At which share of Ga replaced by Al does the density of Ga2O3 (C2/m) reach 5.684 g/cm³, within 0.100 g/cm³? Runs with PBE in the unnamed plane-wave code answer this. The choice is limited to 0, 25, 50, 75 and 100 %, since calculations are possible at these settings and at no others.

The first run, at 25 %, gives 5.214 g/cm³. That lies below the target. To find the direction, a second run is made at 50 %, and it gives 4.622 g/cm³.

The last two runs, joined by a straight line, point to about 5 %. At 0 %, the nearest available setting, the result is 5.677 g/cm³. That meets the target: at 0 %, the result is 5.677 g/cm³, after three runs.